## Finding the strain along [001] under uniaxial stress that gives Pb2TeSe (P4mm) a wanted volume per atom

The task: find the strain along [001] under uniaxial stress at which Pb2TeSe (P4mm) has a volume per atom of 32.821 Å³, to within 0.030 Å³. Each run is an r2SCAN calculation in VASP 6.6.1. Only the settings -1, -0.5, 0, +0.5 and +1 % are available for runs.

At 0 %, the first result is 32.706 Å³. The current value is too low. Since stretching a crystal usually gives it more volume, we choose +1 %, and the result is 32.965 Å³. Draw a straight line through the last two results: it hits the target near +0.44 %. The nearest setting we can use is +0.5 %, and it gives 32.838 Å³. That is close enough to the target of 32.821 Å³, and we are done after three runs.